We look for the share of O replaced by S that gives NbO2 (Cm) a lattice parameter b of 3.0786 Å, within 0.0200 Å, using rVV10 calculations in VASP 6.6.1. The available runs cover 0, 25, 50, 75 and 100 % and nothing in between.

The first run, at 50 %, gives 3.2161 Å. The result lies above the target, and one run cannot tell whether to raise or lower the setting. A second run at 75 % probes this and gives 3.2982 Å. A linear estimate from the last two results points to about 8 %. We run the nearest available setting, 0 %, and get 2.9796 Å. Treating the change between the last two runs as linear, we expect the target near 23 %. The run at 25 %, the nearest available, gives 3.0906 Å. With the target reached within the tolerance, no further runs are needed. In total the search took four runs.